**Selecting one of the crystals that contain tellurium by its effective hole mass**

Among 8 crystals that contain tellurium, we seek one whose effective hole mass is 0.431 mₑ, to within 0.010 mₑ. Each candidate is calculated in turn with PBEsol, using the unnamed plane-wave code. The table below lists the band gap of the candidates, as obtained in earlier calculations.

| candidate | band gap (eV) |
|---|---|
| GaCuTeS (Cc) | 0.55 |
| Be5CdTe6 (P31m) | 1.93 |
| MgCd5Te3Se3 (P3m1) | 0.35 |
| CdPbTe2 (Pmc2_1) | 0.63 |
| Zn5Te2S3 (C2) | 1.48 |
| Cd4HgTe5 (Imm2) | 0.32 |
| MnCd3Te4 (Pmm2) | 0.90 |
| NaMg2AlTe4 (I-42m) | 2.15 |

Earlier results for crystals that contain tellurium show that those with a larger band gap mostly have a larger effective hole mass as well. This guides the choice of the next candidate.

The search starts at Zn5Te2S3, whose calculated effective hole mass is 0.304 mₑ. As the result is too low, we proceed to NaMg2AlTe4, whose band gap of 2.15 eV is larger. The calculation gives 0.434 mₑ. This meets the requirement, and the search is complete after two runs.